Here the aim was a static permittivity of 10.6, within 0.3, among 12 crystals of three elements. Each candidate was calculated in turn at the PBEsol level in the unnamed plane-wave code. Below, the candidates are listed together with their minimum direct gap, taken from earlier calculations.

\begin{tabular}{lrr}
\hline
candidate & structure & minimum direct gap (eV) \\
\hline
HfSiO4 & F-43m & 4.907 \\
Li2PbF6 & P321 & 3.420 \\
AlAgO2 & P6\_3/mmc & 2.615 \\
Al3InAs4 & P-43m & 1.309 \\
InPO4 & I4\_1/amd & 3.113 \\
Zn3BeTe4 & P-43m & 1.777 \\
SnSiO4 & F-43m & 2.966 \\
Li2GeF6 & P321 & 6.342 \\
AlAgS2 & P6\_3/mmc & 1.848 \\
MgZnO2 & R3m & 1.408 \\
Si2N2O & Cmc2\_1 & 4.939 \\
GaAlP2 & P3m1 & 1.507 \\
\hline
\end{tabular}

The choice of the next candidate was based on earlier results for crystals of three elements, in which a larger minimum direct gap mostly accompanies a lower static permittivity.

For GaAlP2, the first candidate, the calculated static permittivity is 11.5. Being too high, the value calls for a larger minimum direct gap. For Zn3BeTe4, with 1.777 eV, the result is 10.8. The search among crystals stopped here, with the sought crystal identified after two runs.